**Screening films that contain tellurium to match a target electron affinity**

In this example we had 11 films that contain tellurium and wanted to find one with an electron affinity of 4.19 eV, within 0.03 eV. We calculated the electron affinity with LDA in PySCF, one candidate at a time. All structures had been relaxed with PBE before we ran the calculations described here.

Earlier calculations had given us the band gap for each candidate. The table below lists them.

| candidate | crystal structure | film | band gap (eV) |
|---|---|---|---|
| TlMo3Te3(0001) | P6_3/m | 9.2 Å | 0.20 |
| Ge2SnTe3(010) | Cm | 4.3 Å | 0.65 |
| CdTe(10-10) | wurtzite | 8.1 Å | 1.36 |
| Pb3Te2Se(10-10) | P-3m1 | 7.9 Å | 0.55 |
| Li4In2Te3(111) | – | 11 Å, In at the surface | 1.62 |
| Pb2TeS(11-20) | R-3m | 4.4 Å | 1.41 |
| CdSnTe2(11-20) | R-3m | 8.9 Å | 0.30 |
| Hg2TeSe(11-20) | P3m1 | 9.1 Å | 0.74 |
| Ge2SnTe2S(010) | Cm | 8.4 Å | 0.79 |
| GeSn4Te4Se(11-20) | R3m | 8.8 Å | 0.65 |
| PbTe(001) | rock salt | 19.7 Å | 0.98 |

Our choice was guided by earlier results for films that contain tellurium. In those, a larger band gap had mostly come with a smaller electron affinity. We began with Pb3Te2Se(10-10) and obtained an electron affinity of 4.39 eV. Since the value was too high, the next candidate needed a larger band gap. We took Hg2TeSe(11-20) (0.74 eV), which gave 4.72 eV. The result for Hg2TeSe(11-20) moved away from the target, against the rule of thumb. So the band gap was not all that mattered. We continued the search. We were above the target. Following the rule of thumb, we tried CdTe(10-10), whose band gap of 1.36 eV is larger. The result was 4.19 eV. This crystal met the target of 4.19 eV within the tolerance, so we stopped.